Using PBEsol in VASP 6.6.1, we calculate the minimum direct gap of Mg2TeS (P4/mmm) at several values of the pressure until it reaches 1.26 eV, within 0.01 eV. Here the available settings are 0, 2, 4 and 8 GPa, and results exist for no others.

The first run, at 0 GPa, gives 1.23 eV.

We started at one end of the available settings, and the value there is too low. Only the settings on the opposite side can help, so the next run uses 2 GPa and yields 1.26 eV. This meets the target of 1.26 eV within the tolerance, which ends the search.